Search over strain along [11-20] under uniaxial stress for a prescribed minimum direct gap in Al2O3 (R3m)

Target: a minimum direct gap of 4.724 eV (tolerance 0.006 eV) for Al2O3 (R3m), adjusted through the strain along [11-20] under uniaxial stress. Method: r2SCAN, VASP 6.6.1. Structural relaxation was carried out beforehand with PBE. Calculations are available only at -1.5, -0.75, 0, +0.75 and +1.5 %.

The search starts at +0.75 %, with a result of 4.759 eV. Too high. With only one run, the direction is unknown, so -0.75 % was tried next. The result is 4.824 eV. Drawing a straight line through the last two points places the target at about +1.56 %. The run at +1.5 %, the nearest available setting, gives 4.727 eV. With this result inside the tolerance, the search is complete. It required three runs.